The aim of this experiment is to find the share of Ti replaced by Ta at which TiS2 (sheet) has a distance to the site's neighbours of 2.4018 Å, with a tolerance of 0.0020 Å. The runs use PET-OMAD-S in UPET. We can perform runs at 0, 6.25, 11.11 and 25 %, but at no other settings.

A first calculation at 11.11 % returns 2.4319 Å.

The result exceeds the target. With only one run the direction is unclear, so 25 % is tried as a second point and gives 2.4361 Å.

The value moved away from the target. We therefore go to the other side, to 6.25 %, and obtain 2.4288 Å.

Since the last step fell short, the search continues in the same direction to 0 %, which gives 2.4027 Å.

With this the target of 2.4018 Å is met within the tolerance, and the search is complete.